Matching a desired volume per atom within a set of crystals of two elements

The question here is which of 10 crystals of two elements has a volume per atom of 16.82 Å³, to within 0.50 Å³. I calculated the volume per atom of the candidates one after another with rev-vdW-DF2, using VASP 6.6.1.

The mean atomic mass of each candidate is already known and is listed in the table below.

| candidate | structure | mean atomic mass (u) |
|---|---|---|
| V2O5 | Pmmn | 26.0 |
| CuTe | Pmmn | 95.6 |
| BN | P6_3/mmc | 12.4 |
| ScF3 | ReO3 type | 25.5 |
| SiO2 | P6_422 | 20.0 |
| SnO2 | rutile | 50.2 |
| TaF3 | ReO3 type | 59.5 |
| TaS2 | CdI2 type | 81.7 |
| InAs | wurtzite | 94.9 |
| In2Au | antifluorite | 142.2 |

I chose candidates using a trend seen in earlier results for crystals of two elements: those with a higher mean atomic mass mostly also have a larger volume per atom.

I started the search with CuTe, whose volume per atom came out as 22.71 Å³. The value exceeds the target. I therefore chose a candidate with a lower mean atomic mass, namely SnO2 (50.2 u), and obtained 12.39 Å³. Drawing a straight line through the two most recent points, I expect the target at a mean atomic mass of roughly 69.7 u. I therefore calculated TaF3, whose mean atomic mass of 59.5 u is the closest left, and obtained 17.32 Å³. With 17.32 Å³, TaF3 lies within the tolerance of the target. The search took three runs.